# Setting share of Zn replaced by In to reach a chosen maximum gap near the Fermi level in BaZn2O3 (Immm)

This brief records a search for the share of Zn replaced by In that brings the maximum gap near the Fermi level of BaZn2O3 (Immm) to 1.26 eV, to within 0.03 eV, using PBEsol as implemented in the unnamed code. Only the settings 0, 5.56, 10 and 25 % are accessible to the calculations.

The first run, at 0 %, gives 1.55 eV. An extreme setting was used for the first run, and the resulting value exceeded the target. The remaining settings all lie on one side of it. Of these, 5.56 % came next and gave 1.36 eV. A linear estimate from the last two results places the target near 8.5 %. At 10 %, the closest setting available, the value is 1.24 eV. The target is thereby reached within the tolerance, which ends the search after a total of three runs.